A series of LDA calculations with GPAW was used to identify the biaxial strain in the (11-20) plane at which the maximum zone-centre phonon frequency without LO shift of SiGe3 (P-3m1) comes to 394.54 cm⁻¹, within 0.90 cm⁻¹. Calculations are available only at the following settings: -1, 0, +1 and +2 %.

We began at 0 %, which yields 397.92 cm⁻¹. As the result lies above the target and a single run does not indicate which way to proceed, we tried +1 %, which gives 394.20 cm⁻¹. The tolerance is thus satisfied, and the search terminates after two runs. By interpolation, the setting that would give exactly 394.54 cm⁻¹ is estimated at about +0.91 %.